Finding the biaxial strain in the (0001) plane at which ScGaBi2O6 (R-3) has the required band gap

Calculations with r2SCAN in VASP 6.6.1 serve to determine the biaxial strain in the (0001) plane at which ScGaBi2O6 (R-3) reaches a band gap of 3.04 eV, within 0.01 eV. Structures used here come from an earlier relaxation with PBEsol. Calculations can be carried out only at the following settings: -3, -2, -1 and 0 %.

The search starts at 0 %, which gives 3.10 eV. With the first run at the end of the available range and its result too high, all remaining candidates lie on one side. -2 % is tried next and gives 2.97 eV.

Using a straight line through the last two runs, the estimate is about -0.9 %. The nearest setting, -1 %, yields 3.04 eV. The search is complete, since this value is within the tolerance.